The exercise asked which of 10 crystals of two elements had a maximum zone-centre phonon frequency without LO shift of 491.15 cm⁻¹, within 50.00 cm⁻¹. The maximum zone-centre phonon frequency without LO shift was calculated with optB88-vdW in SIESTA 5.4.2, one candidate at a time.

Before any runs were made, the mean atomic mass of every candidate was available, and the table listed it.

| candidate | structure | mean atomic mass (u) |
|---|---|---|
| TiPt3 | Cu3Au type | 158 |
| BP | zinc blende | 21 |
| BN | P-6m2 | 12 |
| Ba2N | R-3m | 96 |
| OsSi | CsCl type | 109 |
| CuAg | WC type | 86 |
| BN | Fmm2 | 12 |
| AlPt | CsCl type | 111 |
| CoSi2 | fluorite | 38 |
| Si3Sn | P2_1/m | 51 |

For crystals of two elements, earlier results indicated that a higher mean atomic mass mostly went with a lower maximum zone-centre phonon frequency without LO shift. We used this to choose among the candidates. A first run was made for AlPt, giving 199.83 cm⁻¹. The value lay below the target, so the search moved to a lower mean atomic mass. For CuAg, with 86 u, the calculation gave 216.13 cm⁻¹. The last value fell short of the target, so Si3Sn, with its lower mean atomic mass of 51 u, was calculated next, giving 461.39 cm⁻¹. With the value inside the tolerance around the target of 491.15 cm⁻¹, this crystal was the answer, found after three runs.